For AuCl3 (P2_1/c), the volume per atom is to be brought to 26.545 Å³, within 0.030 Å³, by choosing the biaxial strain in the (001) plane. Calculations with rev-vdW-DF2 in VASP at different settings settle the question. Here the available settings are 0, +1, +2 and +3 %, and results exist for no others.

A first calculation at 0 % yields 25.922 Å³. As the value we have is too low, we use the fact that stretching a crystal usually gives it more volume to decide where to go next. This points to +1 %, for which the calculation gives 26.112 Å³. The linear estimate from the last two runs is about +3.3 %, so the next run is at the nearest available setting, +3 %. It gives 26.547 Å³. That is close enough to the target, and the search is complete after three runs.